Runs with BLYP in the unnamed code search for the volume per atom that brings the pressure of Se (Pm-3m) to 0.0 GPa, within 0.5 GPa. Runs are possible only at 21.655, 22.639, 23.624 and 24.608 Å³.

A first calculation at 22.639 Å³ returns 5.8 GPa. So far the result is too high, and a smaller volume means a higher pressure. That points to 23.624 Å³, which gives 2.6 GPa. From the last two runs, a linear estimate gives roughly 24.42 Å³. 24.608 Å³ is the nearest setting on offer, and it yields 0.0 GPa. Close enough to 0.0 GPa. The search stops after three runs.